I wanted to find, among 14 crystals of three elements, one with a band gap of 2.63 eV give or take 0.10 eV. Each candidate was calculated in turn with HSEsol in VASP. All geometries had been relaxed with PBEsol before I ran these calculations. The mean atomic mass is already known for every candidate, as listed below.

| candidate | structure | mean atomic mass (u) |
|---|---|---|
| AlGa2N3 | Cmc2_1 | 35 |
| AlCuO2 | R-3m | 31 |
| TiSiC2 | R3m | 25 |
| Sn4Se3S5 | Cm | 73 |
| ZrPtGe | half-Heusler | 120 |
| MgHg2Te3 | I-4m2 | 135 |
| Al3BiAs2 | I-4m2 | 73 |
| ZnGeO2 | Pmc2_1 | 43 |
| TiWTe8 | P422 | 125 |
| Sc3Al2N5 | R-3m | 26 |
| Cd3SO2 | P-3m1 | 67 |
| Zn3SeS2 | P3m1 | 57 |
| Mg6Te5Se | Cm | 72 |
| LiAuS | P6_3/mmc | 79 |

In earlier results for crystals of three elements, the ones with a higher mean atomic mass mostly had a smaller band gap, which is what I used here.

1. For TiWTe8, my first candidate, the band gap is 0.00 eV.
2. The value is too low, so Zn3SeS2 is tried next for its lower mean atomic mass of 57 u. It gives 2.67 eV.

So this crystal is the answer, after two runs.